This section looks for the strain along [001] under uniaxial stress at which the density of SrGe2PbO6 (P4/mmm) is 7.928 g/cm³, within 0.004 g/cm³. All runs use r2SCAN in VASP 6.6.1. Calculations can be carried out only at the following settings: 0, +0.75, +1.5 and +2.25 %.

At 0 %, the first run gives 7.951 g/cm³. Because stretching a crystal usually lowers its density, a value that is too high indicates which side to search next. The choice is +1.5 %, giving 7.898 g/cm³. A straight line through the last two runs reaches the target at about +0.65 %. The nearest available setting is +0.75 %, which gives 7.925 g/cm³. That result lies within the tolerance, so the search stops here after three runs.